Among 11 crystals of four elements, one is sought whose transverse speed of sound equals 2.056 km/s to within 0.040 km/s. Candidates are calculated one by one with PET-OMat-S in UPET.

Values of the mean nearest-neighbour distance from earlier calculations are given below for all candidates.

<table>
<tr><th>candidate</th><th>mean nearest-neighbour distance (Å)</th></tr>
<tr><td>ScGeSbSe4 (Cmme)</td><td>2.7678</td></tr>
<tr><td>Ni2PtRu2Si10 (R3m)</td><td>2.3892</td></tr>
<tr><td>BaFe2PbO6 (P4/mmm)</td><td>2.1405</td></tr>
<tr><td>Mn2Al4GaNi (Pmmm)</td><td>2.6136</td></tr>
<tr><td>Al5CoNi2Rh2 (C2/m)</td><td>2.5037</td></tr>
<tr><td>MgSiSbAs (I2_12_12_1)</td><td>2.5224</td></tr>
<tr><td>TaFeS2O2 (P2/m)</td><td>2.1741</td></tr>
<tr><td>HfNbSiC (P4/mmm)</td><td>2.4473</td></tr>
<tr><td>KLiMnS2 (I-4m2)</td><td>2.6461</td></tr>
<tr><td>ZrHf3Ti2N6 (C2/m)</td><td>2.2064</td></tr>
<tr><td>Al4GaHgSe8 (F-43m)</td><td>2.5983</td></tr>
</table>

Earlier results for crystals of four elements show that those with a larger mean nearest-neighbour distance mostly have a lower transverse speed of sound. This guides the choice.

Starting with TaFeS2O2, the result is 2.831 km/s. Since the value is too high, the search moves to a larger mean nearest-neighbour distance. HfNbSiC, with 2.4473 Å, gives 3.020 km/s. The value for HfNbSiC went against the rule of thumb, away from the target. This shows that the mean nearest-neighbour distance does not account for everything. The search carries on. To bring the value down, a candidate with a larger mean nearest-neighbour distance is taken: KLiMnS2, at 2.6461 Å. The result is 2.062 km/s. This crystal fulfils the condition. The search ends after three runs.